# Finding the biaxial strain in the (0001) plane that gives YSc (WC type) a chosen strain normal to the plane

The aim is to find the biaxial strain in the (0001) plane giving YSc (WC type) a strain normal to the plane of -0.9 %, accurate to 0.1 %. Each run is an SCAN calculation in VASP 6.6.1. Any answer must be taken from the settings that can actually be run, which are -2.4, -1.2, +1.2 and +2.4 %.

At -2.4 %, the first value obtained is 1.1 %. The value so far is too high. Since a crystal that is stretched in a plane usually gets thinner across it, the next run moves to +1.2 %, which gives -0.5 %.

A straight line through the last two runs reaches the target at about +2.1 %. The nearest available setting is +2.4 %, which gives -1.1 %. Since +1.2 % and +2.4 % are next to each other among the settings and the target of -0.9 % lies between their results, there is nothing further to try. Neither is within the tolerance. The nearer result is -1.1 %, for +2.4 %, and a straight line between the two reaches the target at about +2.0 %.